Which of 12 films with (101) faces has an ionisation energy of 6.0 eV, within 0.1 eV? The ionisation energy is calculated with PBEsol in GPAW, one candidate at a time.

For each candidate, the band gap is known from earlier calculations:

| candidate | crystal structure | film | band gap (eV) |
|---|---|---|---|
| BaZn2P2(101) | I4/mmm | 3.8 Å | 0.68 |
| Sc2BiSeBrO3(101) | – | 7 Å, Se at the surface | 2.57 |
| LaBiTeO2(101) | – | 8 Å, La at the surface | 1.21 |
| Sc2BiSBrO3(101) | – | 7 Å, S at the surface | 2.88 |
| Hf3Se2O4(101) | – | 9 Å, Se at the surface | 1.31 |
| HfO2(101) | – | 9 Å, O at the surface | 4.18 |
| KAlTe2(101) | I4/mcm | 5.3 Å | 2.24 |
| Ca4SiGe(101) | P4/mmm | 8.2 Å | 0.76 |
| ZnGa2S4(101) | I-42m | 4.6 Å | 2.12 |
| LiCuS(101) | P4_2/mmc | 9.5 Å | 0.84 |
| BiAsTeO2(101) | – | 8 Å, As at the surface | 0.74 |
| TeO2(101) | P4_12_12 | 8.1 Å | 2.31 |

In earlier results for films with (101) faces, band gap and ionisation energy mostly rise together, a larger band gap coming with a higher ionisation energy. The next candidate is chosen accordingly.

First comes Sc2BiSeBrO3(101), which gives 6.2 eV.

The value is too high, so TeO2(101) is tried next for its smaller band gap of 2.31 eV. It gives 6.1 eV.

Being close enough to 6.0 eV, this crystal ends the search.